Finding the thickness of a film with (110) faces that gives CdO (zinc blende) a chosen mean nearest-neighbour distance

For CdO (zinc blende), I searched for the thickness of a film with (110) faces that gives a mean nearest-neighbour distance of 2.065 Å within 0.004 Å, using calculations with LDA in VASP 6.6.1. Only 3.5, 7.1, 10.6 and 14.2 Å could be used as settings in my runs.

For a starting point I chose 14.2 Å. This gave 2.137 Å.

Since I had started at one end of the range and the result was too high, I could only move in one direction. I chose 7.1 Å next, and it gave 2.107 Å.

I had moved in the right direction but was still short of the target, so my next run was at 3.5 Å, further along. The result was 2.065 Å.

The result is within the tolerance, which ended the search after three runs.

I have collected every run in the following table, keeping the order in which they were done.

```
thickness (Å)  mean nearest-neighbour distance (Å)
14.2                                         2.137
7.1                                          2.107
3.5                                          2.065
```